The density of TiMoN2 (P-6m2) should reach 7.236 g/cm³ within 0.008 g/cm³. The strain along [1-100] under uniaxial stress is varied to find the point. Method: PBE, program: VASP. Calculations can be done for -2.4, -1.2, 0, +1.2 and +2.4 % and for no other settings.

First setting -1.2 %. The value comes out as 7.303 g/cm³. The result is too high. From physics, stretching a crystal usually lowers its density. That points to +1.2 % as the next setting. +1.2 % gives 7.221 g/cm³.

The results at -1.2 % and +1.2 % lie on either side of the target. 0 % sits between them and gives 7.262 g/cm³. 0 % and +1.2 % are adjacent settings. Their results bracket the target of 7.236 g/cm³. Neither lies within the tolerance. The nearer one is +1.2 %, giving 7.221 g/cm³. The target would be reached at about +0.8 % on a straight line between them.